Among 12 crystals of space group Fd-3m, one with a Young's modulus of 35 GPa, within 7 GPa, was sought. Each candidate was calculated in turn with MACE-MPA-0 in MACE.

The candidates, with their volume per atom from earlier calculations, were as follows.

```
candidate,volume per atom (Å³)
RbOs2Se6,28.0
TiO2,24.9
Ta2Ge2O7,13.2
Lu2Si2O7,9.9
Nb2Cd2O7,13.4
Ta2Zn2O7,12.5
Ta2Hg2O7,13.6
Ta2Cd2O7,13.3
RbOs2S6,23.5
Lu2Zr2O7,13.0
Ga2Ge2O7,9.9
CdNiO2,11.4
```

Among crystals of space group Fd-3m, earlier results had shown that the Young's modulus was mostly lower where the volume per atom was larger. The candidates were picked with this in mind.

RbOs2S6 came first and gave a Young's modulus of 67 GPa.

This was too high, so a crystal with a larger volume per atom came next: TiO2, whose volume per atom was 24.9 Å³. It gave 35 GPa.

This crystal met the target within the tolerance, so the search ended here.